**Searching crystals that contain lead for a target formation energy**

This record asks which of 15 crystals that contain lead has a formation energy of -3.25 eV/atom, to within 0.10 eV/atom. The formation energy is calculated for one candidate at a time with LDA in VASP. The mean atomic mass of each candidate is already known and is listed below.

| candidate | structure | mean atomic mass (u) |
|---|---|---|
| RbNaPb2I6 | P4/mmm | 128.4 |
| HfTiPb2O6 | P4/m | 73.7 |
| SiGe2SnPb8 | I4/mmm | 162.5 |
| InPb2SbO6 | P4/mmm | 74.7 |
| ScTaPb2O6 | P4/mmm | 73.6 |
| RbNaPb2Cl6 | P4/mmm | 73.6 |
| AgPtPb | Imma | 170.0 |
| BaZr2PbO6 | Pm | 62.3 |
| CdPbBi2 | P-4m2 | 184.4 |
| Pb2SeS | C2/m | 131.4 |
| GePbCO | P3m1 | 77.0 |
| PbO | rock salt | 111.6 |
| SrZr2PbO6 | P4/mmm | 57.3 |
| RbNaPb2Br6 | P4/mmm | 100.2 |
| ScVPb2O6 | Amm2 | 60.6 |

Earlier results for crystals that contain lead show that those with a higher mean atomic mass mostly have a higher formation energy, and this guided the choice of candidates. Starting with PbO, the calculated formation energy is -1.18 eV/atom. As the result exceeds the target, the next candidate has a lower mean atomic mass. SrZr2PbO6 (57.3 u) yields -3.22 eV/atom. The result lies within the tolerance, which makes this the crystal being looked for.